The question is which biaxial strain in the (111) plane gives SiPbO3 (cubic perovskite) a maximum zone-centre phonon frequency without LO shift of 506.89 cm⁻¹, with a tolerance of 3.00 cm⁻¹. PBE calculations in VASP 6.6.1 settle it. The available settings are -1.6, -0.8, 0, +0.8 and +1.6 %. No other setting can be run.

The search begins at 0 %, with a result of 524.41 cm⁻¹. Since the result is too high and a single run says nothing about direction, -1.6 % is tried next. The result is 573.09 cm⁻¹. Drawing a straight line through the last two results puts the target near +0.58 %. The run at +0.8 %, the nearest setting, gives 514.50 cm⁻¹.

The result moved the right way, though not far enough. At +1.6 %, the next run gives 505.34 cm⁻¹. This is within the tolerance. The search is complete after four runs. By interpolation between runs, the exact value 506.89 cm⁻¹ corresponds to about +1.465 %.